### Search over thickness of a film with (001) faces for the mean nearest-neighbour distance of MoSi2 (I4/mmm)

MoSi2 (I4/mmm), mean nearest-neighbour distance. Want 2.5393 Å, within 0.0040 Å. Will scan thickness of a film with (001) faces. LDA calculations in GPAW 26.7.0. We can compute at 3.9, 7.8, 11.7 and 15.6 Å and at no other settings.

First run at 3.9 Å: 2.4628 Å.
The first run used the setting at one end of the range. Its value was too low. Only settings on one side are left, so 7.8 Å is next. It gives 2.5077 Å.
Still short of target. Pushed on to 11.7 Å. Result is 2.5275 Å.
Step helped, but too small. Continued to 15.6 Å. Value: 2.5410 Å.
Close enough to 2.5393 Å. Search done after four runs.